So for Si2Ge (Imma), we're looking for the pressure where the density comes out at 3.61 g/cm³, within 0.01 g/cm³. The runs are PBEsol, done in GPAW. Runs are possible at 0, 1.5, 3, 4.5 and 6 GPa. That's the full list.

First run: 0 GPa. Result: 3.40 g/cm³. The last value was too low. We know pressure raises the density. That tells us the side to search. 1.5 GPa is next, and it gives 3.45 g/cm³. The straight line through the last two results reaches the target near 6.3 GPa. So next is 6 GPa, the closest we have. That gives 3.61 g/cm³. That is inside the tolerance. We end the search after three runs.